Tuning the density of SnO2 (rutile) by share of Sn replaced by Si

This search aimed to find the share of Sn replaced by Si that brings the density of SnO2 (rutile) to 5.8 g/cm³, within 0.1 g/cm³. All runs used MACE-MPA-0+D3(BJ) in MACE 0.3.16. The possible settings were 0, 25, 50, 75 and 100 %, and runs were restricted to these.

The first run, at 75 %, gave 5.1 g/cm³.
The value was below the target. Since the direction was not yet known, we tried 25 % next and got 6.3 g/cm³.
From a linear estimate through the last two runs, the target lay at about 46 %. We ran the nearest available setting, 50 %, and got 5.8 g/cm³.
This was close enough to 5.8 g/cm³, which ended the search after three runs.

For reference, all runs are given below in the order in which they were performed.

```
share replaced (%)	density (g/cm³)
75	5.1
25	6.3
50	5.8
```